**Searching crystals that contain oxygen for a target Young's modulus**

Which of 15 crystals that contain oxygen had a Young's modulus of 192.99 GPa, within 9.00 GPa? To find out, we calculated the Young's modulus of one candidate at a time, using PBE+D3(BJ) in CP2K.

We began by looking up the volume per atom of each candidate, which earlier calculations had already provided. These values are collected here.

```
candidate,volume per atom (Å³)
GaPO4 (I-4),14.6
Cu2O (Pn-3m),13.0
BaCdO2 (P4/mmm),18.1
Mg4ZnO5 (I4/m),9.7
MgSnO3 (R-3),11.7
SnO2 (rutile),12.6
Ba3PbO (Pm-3m),33.8
Ge2N2O (Imm2),13.8
TlSbO2 (P4mm),19.1
KBiO2 (R-3m),17.7
LiAsO2 (R-3m),10.6
ZnO (zinc blende),12.1
CsBiO2 (R-3m),20.5
Mg3ZnO4 (P4/mmm),9.6
Ge2N2O (Cmc2_1),13.9
```

Our choice was guided by earlier results for crystals that contain oxygen. In those, a larger volume per atom had mostly come with a lower Young's modulus. The first candidate was Mg4ZnO5, and its Young's modulus came out as 272.53 GPa. We were above the target. Following the rule of thumb, we tried GaPO4, whose volume per atom of 14.6 Å³ is larger. The result was 45.24 GPa. We drew a straight line through the last two results. It reached the target at a volume per atom of about 11.4 Å³, so we took MgSnO3, the closest remaining candidate at 11.7 Å³. It gave 193.92 GPa. Since this matched the target of 192.99 GPa closely enough, we had found the crystal we wanted.